### CaZn2Sb2 (P-3m1): reaching a target lattice parameter c by varying the pressure

Using VASP with PBEsol, we search for the pressure at which the lattice parameter c of CaZn2Sb2 (P-3m1) equals 7.2335 Å to within 0.0060 Å. Keep in mind that runs are possible at 0, 0.5, 1, 1.5 and 2 GPa and at no other settings.

A first run at 0.5 GPa gives a value of 7.3145 Å. We know that pressure usually shortens the lattice parameters. With the current value too high, this points to 1.5 GPa as the next setting, and the run there gives 7.2580 Å. By a linear estimate through the last two runs, the target lies near 1.93 GPa. The run at 2 GPa, the nearest available setting, gives 7.2321 Å. That lies close enough to the target of 7.2335 Å, and the search is complete after three runs.